Crystals of three elements selected by electronic permittivity

Calculations with PBEsol in VASP, carried out for one candidate at a time, are used to find which of 13 crystals of three elements has an electronic permittivity of 5.526 within 0.100.

Earlier calculations give the minimum direct gap of each candidate, as listed in the following table.

```
candidate	minimum direct gap (eV)
NbAlO4 (P2_12_12)	2.6
Al5GaN6 (R3)	3.7
K4BrCl3 (R-3m)	4.5
LiSi2N3 (Cmc2_1)	5.5
NaNbO3 (R3m)	3.2
NaHF2 (R-3m)	7.1
CaTiO3 (P4mm)	2.8
GaNO4 (I-4)	5.0
SnSb2O6 (P-31m)	1.4
Cs2PdCl6 (Fm-3m)	1.4
Al2InP3 (Imm2)	1.5
LiLuO2 (I4_1/amd)	3.9
MgGeO3 (R-3)	4.1
```

Earlier calculations on crystals of three elements indicate that minimum direct gap and electronic permittivity mostly move in opposite directions: a larger minimum direct gap usually accompanies a lower electronic permittivity. The candidates are chosen accordingly. Al2InP3 is taken first and gives 9.092. This is too high, so a crystal with a larger minimum direct gap is taken next: GaNO4, whose minimum direct gap is 5.0 eV. It gives 3.130. A linear estimate from the last two results puts the target near a minimum direct gap of 3.6 eV. The nearest remaining candidate is Al5GaN6, at 3.7 eV, which yields 4.744. A straight line through the last two results places the target at a minimum direct gap of about 3.1 eV. Of the remaining candidates, NaNbO3 comes closest (3.2 eV) and gives 5.330. Joining the two latest results by a straight line gives a minimum direct gap of roughly 3.0 eV for the target. Among those left, CaTiO3 (2.8 eV) is nearest, and its result is 5.541. This crystal thus meets the target of 5.526 within the tolerance and ends the search after five runs.